Out of 12 crystals of space group P3m1, one with a minimum optical phonon frequency of 59.2 cm⁻¹ is wanted, within 5.0 cm⁻¹. The minimum optical phonon frequency of each candidate is calculated separately, with r2SCAN in VASP.

The following table gives the mean atomic mass of every candidate. These values are known beforehand.

```
candidate,mean atomic mass (u)
In2SbAs,107
Al3SbAsP,51
Ga3SbAsP,73
InSbAsN,81
MoSi3C4,29
GaInBi2,151
WSi3C4,40
MgSiN2,20
AlGaBi2,129
TiTaC,80
MgHg2Te2S,119
In3SbAsP,95
```

Among crystals of space group P3m1, a higher mean atomic mass has mostly gone together with a lower minimum optical phonon frequency in earlier results, and the search uses this to choose the next candidate. The first candidate is AlGaBi2, and its minimum optical phonon frequency comes out at 27.6 cm⁻¹. This is too low, so the next candidate has a lower mean atomic mass: In2SbAs, whose mean atomic mass is 107 u. It gives 35.3 cm⁻¹. A straight line through the last two results puts the target at a mean atomic mass of about 39 u. Of the candidates left, WSi3C4 comes nearest, at 40 u, and it gives 61.0 cm⁻¹. The search ends with WSi3C4, whose value of 61.0 cm⁻¹ meets the target after three runs.